For AlH3 (R-3c), the pressure is sought at which the density comes to 1.664 g/cm³, with a tolerance of 0.008 g/cm³. The runs are r2SCAN calculations performed in VASP 6.6.1. Calculations can be carried out only at 0, 1.5, 3 and 4.5 GPa.

A first calculation at 0 GPa gives 1.506 g/cm³. The current value is too low. It is known that pressure raises the density. The search therefore moves to 3 GPa, which yields 1.616 g/cm³.

The straight line through the two most recent results meets the target at roughly 4.3 GPa. At 4.5 GPa, the nearest setting that can be used, the calculation gives 1.662 g/cm³. The result is within the tolerance, so the search is complete after three runs.